Which of the point defects in crystals that contain indium has the defect formation energy we want

Which of these 10 point defects in crystals that contain indium has a defect formation energy of 2.8 eV, within 0.2 eV? We find out by running r2SCAN+D3(BJ) in the unnamed code on one candidate at a time.

From earlier calculations we already have the maximum shift of a host atom of each candidate, and we put them in a table.

| candidate | crystal structure | defect | max. shift of a host atom (Å) |
|---|---|---|---|
| Ga3InSe2S2 | P3m1 | S-on-Se antisite (site 1 of 2), cell of 32 atoms | 0.0 |
| LiIn2Ru | Heusler | Li vacancy, cell of 31 atoms | 0.1 |
| AlIn5N6 | P3m1 | Al interstitial, cell of 37 atoms | 1.9 |
| GaInSeS | P-6m2 | S vacancy, cell of 31 atoms | 0.2 |
| AlIn2Cu3O6 | C2/m | O vacancy (next to 1 Al and 1 Cu), cell of 35 atoms | 0.4 |
| Al2GaInN4 | I-4 | In-on-Ga antisite, cell of 40 atoms | 0.2 |
| In4CuAg | I422 | In-on-Cu antisite, cell of 24 atoms | 0.1 |
| GaInP2 | R-3m | In vacancy, cell of 27 atoms | 0.1 |
| GaIn3N4 | R3m | In interstitial, cell of 33 atoms | 2.6 |
| Ga2In2TeSe3 | R3m | Ga interstitial, cell of 33 atoms | 0.3 |

We lean on a trend from earlier results. In point defects in crystals that contain indium, the ones with a larger maximum shift of a host atom mostly show a higher defect formation energy, and that tells us where to look.

First up is the In vacancy in GaInP2. It comes out at 2.2 eV.

Since we're below the target, we try the O vacancy in AlIn2Cu3O6, with its larger maximum shift of a host atom of 0.4 Å. It gives 4.4 eV.

The result is above the target, so we go for a smaller maximum shift of a host atom. With the S vacancy in GaInSeS, at 0.2 Å, we get 2.6 eV.

So this is the crystal we are looking for, and we stop after three runs.